### Strain along [0001] under uniaxial stress and the uniaxial stress of CdSn3S4 (R-3m)

We search for the strain along [0001] under uniaxial stress that brings the uniaxial stress of CdSn3S4 (R-3m) to -1.612 GPa within 0.200 GPa, using PET-MAD-S 1.6 in UPET. The available runs cover -3, -1.5, +1.5 and +3 % and no settings in between.

At +3 %, the first run yields 1.737 GPa.

The current result is too high, and more stretching needs more tensile stress. The search therefore tries -1.5 % next and obtains -0.741 GPa.

The straight line through the two latest runs hits the target at about -3.1 %. We take -3 %, the nearest setting, and obtain -1.532 GPa.

That result meets the tolerance, and the search ends after three runs.